# Which thickness of a film with (001) faces gives NaF (rock salt) the wanted minimum direct gap

The question for NaF (rock salt) is which thickness of a film with (001) faces gives a minimum direct gap of 5.833 eV within 0.009 eV. Runs with PBE in VASP settle it. The crystal structures had been relaxed with LDA before these calculations. Calculations can be done at 4.5, 6.8, 9 and 11.3 Å only, which sets the resolution of the answer.

The search begins at 4.5 Å, which gives 5.660 eV. Run one was made at the edge of the available settings. Its value was too low, which leaves settings on one side only. Setting 9 Å comes next and gives 5.808 eV. Going further in the same direction, the run at 11.3 Å gives 5.837 eV. With this, the target is met and the search is complete.